Calculations with r2SCAN in VASP, carried out for one candidate at a time, are used to find which of 9 crystals of three elements has a mean nearest-neighbour distance of 2.68 Å within 0.03 Å. The following table gives the known mean atomic mass of every candidate.

```
candidate   structure  mean atomic mass (u)
KNi2Se2        I4/mmm                    63
YB3O6            Ibam                    22
CaLiSb         P4/nmm                    56
Hg4CBr4        I4/mmm                   126
Na4FeO3            Cc                    24
TiNbRu2        P4/mmm                    86
AlBAs2     I2_12_12_1                    47
Zr2TiO6        I4/mmm                    36
ScAgS2           P3m1                    54
```

Among crystals of three elements, a higher mean atomic mass has in earlier results mostly gone together with a larger mean nearest-neighbour distance, and the selection follows this relation.

Calculated first, AlBAs2 has a mean nearest-neighbour distance of 2.20 Å.

This is too low, so a crystal with a higher mean atomic mass is taken next: KNi2Se2, whose mean atomic mass is 63 u. It gives 2.56 Å.

As the result falls short of the target, the next candidate has a higher mean atomic mass. This is TiNbRu2, at 86 u, which gives 2.67 Å.

The result matches the target of 2.68 Å within the tolerance, so this is the crystal that was looked for.